Picking a crystal by its mean nearest-neighbour distance from crystals that contain potassium

Which of 10 crystals that contain potassium has a mean nearest-neighbour distance of 3.1466 Å, within 0.0500 Å? The mean nearest-neighbour distance is calculated with r2SCAN in VASP 6.6.1, one candidate at a time. The table gives the known mean atomic mass of every candidate.

```
candidate   structure  mean atomic mass (u)
K2SnI6          Fm-3m                   106
K2GeF6          P-3m1                    29
KNaNb2O6         Pmma                    34
KCuP         P6_3/mmc                    45
K2NiO2         I4/mmm                    34
KAlRu2O6         Imm2                    36
K3Nb3B2O12      P-62m                    30
CsKNa2Au4        Pmmm                   126
KNa2Sb        Heusler                    52
K3TaBi2O9      P4/mmm                    57
```

Guide for the choice: in earlier results for crystals that contain potassium, the mean nearest-neighbour distance was mostly larger where the mean atomic mass was higher.

First run: K3Nb3B2O12, giving 1.8427 Å.

Too low, so next comes a crystal with a higher mean atomic mass: K2SnI6, at 106 u. It gives 3.1464 Å.

This crystal is the one sought, and the search ends here.